Finding the biaxial strain in the (111) plane at which Ru (fcc) reaches a given strain normal to the plane

The task is to determine at which biaxial strain in the (111) plane the strain normal to the plane of Ru (fcc) comes to -0.257 % within 0.050 %. Each run is an LDA calculation in VASP. The setting cannot be varied freely here, because results can be obtained at -1, -0.5, +0.5 and +1 % and at no other values.

A first calculation at -0.5 % yields 0.276 %. So far the value is too high. Since a crystal that is stretched in a plane usually gets thinner across it, the next setting should lie on the side that corrects this, and we therefore try +1 %, which gives -0.543 %. From a linear estimate through the last two runs, the target should lie near +0.48 %. The closest setting on offer is +0.5 %, which gives -0.273 %. The result is within the tolerance of the target, so we stop here, having made three runs.